Na2Te (antifluorite): volume per atom as a function of strain along [110] under uniaxial stress

This entry seeks the strain along [110] under uniaxial stress at which Na2Te (antifluorite) has a volume per atom of 31.66 Å³. A deviation of 0.03 Å³ is accepted. The runs use rev-vdW-DF2 in VASP. The permitted settings are -1.6, -0.8, 0, +0.8 and +1.6 %. Runs at other settings are not possible.

The first run, at +1.6 %, gives 32.17 Å³.

The result up to now is too high. The relevant fact is that stretching a crystal usually gives it more volume. This points toward +0.8 %. At +0.8 % the value is 32.04 Å³.

By a linear estimate, the target lies near -1.54 %. The next run uses -1.6 %, which is nearest. It gives 31.66 Å³.

This lies within the tolerance, and the search ends.